Here we search for the biaxial strain in the (0001) plane that brings the volume per atom of AlGa5As6 (P3m1) to 22.395 Å³, to within 0.080 Å³. Each trial is a calculation with PET-OMAD-S in UPET. Only -2.4, -1.2, 0, +1.2 and +2.4 % are available as settings for the runs, and any answer must be chosen from among them.

The first run is made at 0 % and gives a value of 22.752 Å³. Since the result so far is too high and since stretching a crystal usually gives it more volume, the sensible next step is -1.2 %. Running it gives 22.343 Å³. This is close enough to 22.395 Å³ to count as a match, so no further runs are needed. In total we made two runs.